**Screening crystals that contain iron by their net spin moment per atom**

The target is a net spin moment per atom of 2.12 μB, with a tolerance of 0.07 μB. There are 12 crystals that contain iron to choose from. We calculate them one at a time, with PBEsol in GPAW 26.7.0. Before these calculations, the structures were relaxed. The method used for that step was PBE. Before we start, let us look at what is known. Earlier calculations provide the density of states near the Fermi level of each candidate. The table lists them.

```
candidate    structure  DOS within 0.2 eV of the Fermi level (states/eV per atom)
Fe5CoRh4          P4/m                                                        1.0
Fe5Ni            P-3m1                                                        1.1
MnFe4Ni3Pt2         Pm                                                        0.7
FeNi            P4/mmm                                                        0.6
FeCoSiGe          P4mm                                                        0.6
Fe2Co3Pt3         Pmmm                                                        0.9
FePt5            P-3m1                                                        1.3
Fe4Co3Pt          Cmmm                                                        1.0
Fe3Pd3Pt2        P-4m2                                                        0.9
FeCu2SnS4        I-42m                                                        0.4
TaFePb2O6         Pmm2                                                        0.2
Fe3Rh3AsP2          Pm                                                        0.7
```

We can use earlier results for crystals that contain iron. In these, a higher density of states near the Fermi level usually comes with a larger net spin moment per atom. So the density of states near the Fermi level helps us choose.

First we calculate FeNi. The result is 1.62 μB. The result is below what we want. We turn to Fe2Co3Pt3, which has a higher density of states near the Fermi level of 0.9 states/eV per atom. Its calculation gives 1.52 μB. With Fe2Co3Pt3, we got further from the target. The rule of thumb did not work here. Other things besides the density of states near the Fermi level matter. The search goes on. With the result below the target, the next choice is Fe5Ni, which has a higher density of states near the Fermi level of 1.1 states/eV per atom. Its result is 2.23 μB. This result is too high. So we pick a crystal with a lower density of states near the Fermi level. We choose Fe5CoRh4, whose density of states near the Fermi level is 1.0 states/eV per atom. It gives 2.11 μB. Here we have found the crystal we were looking for. No more candidates need checking.